# Finding the right strain along [100] under uniaxial stress for a chosen band gap in Sr3Ti2SnO9 (P4/mmm)

Calculations with PBE, run in VASP 6.6.1, are used here to find the strain along [100] under uniaxial stress that brings the band gap of Sr3Ti2SnO9 (P4/mmm) to 1.852 eV within 0.005 eV. Here the choice is restricted: a run can be set up at -2.4, -1.2, 0, +1.2 and +2.4 %, but nowhere else.

At 0 %, the starting point, the result is 1.829 eV.

Since the result falls short and one run cannot tell the direction, another run at -2.4 % is made. The result is 1.852 eV.

That meets the target within the tolerance, so no further runs are needed.